Which of 12 crystals with the wurtzite structure has a mean nearest-neighbour distance of 2.73 Å, within 0.03 Å? We calculate the mean nearest-neighbour distance for one candidate at a time, with CHGNet 0.3.0 in the chgnet package.

The mean atomic mass needs no new calculation. The table shows it for each candidate.

| candidate | mean atomic mass (u) |
|---|---|
| CuCl | 49 |
| InN | 64 |
| AlN | 20 |
| SiSn | 73 |
| LiCl | 21 |
| LiBr | 43 |
| BN | 12 |
| HgS | 116 |
| GaN | 42 |
| SnS | 75 |
| SnC | 65 |
| ZnSe | 72 |

Among crystals with the wurtzite structure, a higher mean atomic mass mostly goes with a larger mean nearest-neighbour distance, as earlier results show. This guides our next pick. Candidate one is AlN. The calculation gives 1.90 Å. Below the target. Next comes SnS, with a higher mean atomic mass of 75 u. It gives 2.71 Å. So this crystal is the one we want. The search ends.